We seek a crystal among 10 crystals that contain potassium with a minimum direct gap of 4.0 eV, within 0.2 eV. The minimum direct gap is computed for one candidate at a time. The calculations use r2SCAN+D3(BJ) in GPAW.

Earlier calculations give the volume per atom of each candidate. The table lists these values.

| candidate | structure | volume per atom (Å³) |
|---|---|---|
| KMgF3 | cubic perovskite | 12.464 |
| K2CdH2Br2 | P4/mmm | 24.834 |
| K2CaH2Br2 | P4/mmm | 28.303 |
| K2Ag2TeSe | P4mm | 27.263 |
| KH | rock salt | 21.547 |
| CsKS | P4/nmm | 35.087 |
| KGeI3 | cubic perovskite | 40.363 |
| K2SnI4BrCl | I4mm | 37.619 |
| K2Te | antifluorite | 44.218 |
| CsKF2 | P4/mmm | 23.353 |

For crystals that contain potassium, volumes per atom and minimum direct gaps mostly move in opposite directions in earlier results. So a larger volume per atom points to a smaller minimum direct gap. The choice follows this rule.

The search begins with K2SnI4BrCl. It gives 0.7 eV.

The result lies below the target. So we move to a smaller volume per atom. K2CdH2Br2, with 24.834 Å³, gives 3.3 eV.

A linear estimate asks for a volume per atom of about 21.392 Å³. Of the remaining crystals, KH is nearest, with 21.547 Å³. This gives 3.9 eV.

This matches the target of 4.0 eV. The crystal sought is found after three runs.